**Hf2Ag (I4/mmm): finding the pressure that gives the wanted minimum optical phonon frequency**

Here we look for a pressure that brings the minimum optical phonon frequency of Hf2Ag (I4/mmm) to 110.40 cm⁻¹. The tolerance is 0.50 cm⁻¹. The runs use PBEsol in VASP. Keep the available settings in mind. They are 0, 1.5, 3 and 6 GPa, and nothing in between.

The first try is at 1.5 GPa, and it gives 112.07 cm⁻¹. Too high. We do not yet know which way the setting should move. A second run at 3 GPa gives 114.80 cm⁻¹. A straight line through the last two points meets the target at roughly 0.6 GPa. So we try 0 GPa next. The result is 109.39 cm⁻¹. The target of 110.40 cm⁻¹ is bracketed by 0 GPa and 1.5 GPa, which are neighbouring settings. Both results still fall outside the tolerance. We report 0 GPa as the closest, with 109.39 cm⁻¹. If we draw a straight line between the two results, the target sits at about 0.6 GPa.